This example shows how to search 15 films that contain nitrogen for an electron affinity of 4.8 eV, to within 0.1 eV, by calculating the electron affinity of one candidate at a time with PW91 in SIESTA. A separate method, PBEsol, was used to relax the crystal structures before these calculations were run.

The table below lists the band gap of each candidate, taken from earlier calculations.

```
candidate,crystal structure,film,band gap (eV)
CdGeN2(11-20),P3m1,6.6 Å,0.260
YSc4N5(110),I4/mmm,4.6 Å,0.275
AlN(110),–,"11 Å, Al at the surface",2.631
AlBN2(11-20),R3m,4.3 Å,0.978
Si2N2O(010),Cmc2_1,5.5 Å,2.685
B2PN(11-20),R3m,7.2 Å,0.194
YSc2InN4(100),I-4m2,9.3 Å,1.016
GaInN2(010),Pmc2_1,5.8 Å,1.034
AlGa2P2N(100),Imm2,7.2 Å,0.477
Al5Ga2N7(110),–,"11 Å, Ga at the surface",2.492
Si4SbN3O2(110),–,"9 Å, Sb at the surface",0.680
Sc3Ga2N5(100),C2/m,18.0 Å,0.900
MgGeN2(100),Pna2_1,13.8 Å,1.443
Al5In2N7(110),–,"11 Å, In at the surface",0.533
Al2PN(11-20),P3m1,3.5 Å,2.616
```

Among films that contain nitrogen, a larger band gap has mostly gone with a smaller electron affinity in earlier results, and this helps us decide what to try next.

We begin with AlGa2P2N(100), which gives an electron affinity of 4.5 eV. We are below the target, so we go to B2PN(11-20), whose band gap is smaller at 0.194 eV. This gives 4.8 eV. This is close enough, so this crystal is our answer after two runs.